Which of the crystals that contain silicon reaches the wanted effective electron mass

The question here is which of 10 crystals that contain silicon has an effective electron mass of 0.126 mₑ, within 0.020 mₑ. The effective electron mass was calculated with PBE in CP2K, for one candidate at a time.

Earlier calculations give the minimum direct gap of every candidate. These values are collected in the table below.

| candidate | structure | minimum direct gap (eV) |
|---|---|---|
| Si5Ge6Sn | C2 | 0.60 |
| Si3Ge2O10 | Imm2 | 4.32 |
| Hf2SiGeO8 | Pmmm | 1.40 |
| MgZnSiSnO6 | R3 | 2.72 |
| MgSiO3 | P2_1/c | 4.62 |
| ZrSi4C5 | I-4 | 2.06 |
| Si7GeC8 | R3m | 3.20 |
| MgZnSiGeO6 | R3 | 3.43 |
| ZrSiO4 | P2_1/m | 4.15 |
| Si7Ge3 | R3m | 0.83 |

For crystals that contain silicon, earlier results indicate that the effective electron mass is mostly larger where the minimum direct gap is larger. The choice of candidates follows this trend.

Starting with ZrSi4C5, we obtain an effective electron mass of 0.831 mₑ.

This is above the target, so we turned to Si5Ge6Sn, whose minimum direct gap of 0.60 eV is smaller. Its result is 0.137 mₑ.

The calculation for Si5Ge6Sn gives 0.137 mₑ, which is close enough to 0.126 mₑ. This took two runs in all.